At which share of Se replaced by S does the mean nearest-neighbour distance of GaCuSe2 (I-42d) reach 2.306 Å, to within 0.005 Å? We answer this with HSEsol calculations in the unnamed plane-wave code. Only the settings 0, 25, 50, 75 and 100 % are available for runs.

The first run, at 75 %, gives 2.294 Å. Too low so far, and with one point the direction is unknown. The run at 50 % gives 2.307 Å. The result lies within the tolerance, and the search is done after two runs. By interpolation, the setting for exactly 2.306 Å is about 51.9 %.